## HfO2 (rutile) and the strain along [110] under uniaxial stress needed for a target minimum direct gap

To find where the minimum direct gap of HfO2 (rutile) comes to 6.89 eV, within 0.01 eV, we vary the strain along [110] under uniaxial stress and calculate each setting with GLLB-SC in GPAW. Before these calculations, PBEsol relaxes the crystal structures. Each candidate setting must come from this list: 0, +1, +2 and +3 %.

A first calculation at 0 % yields 6.95 eV.

No setting lies past the first one, and that first run gives a value that is too high. The search therefore turns to the remaining side and tries +1 %, which produces 6.89 eV.

This result lies close enough to the target of 6.89 eV, and the search ends after two runs.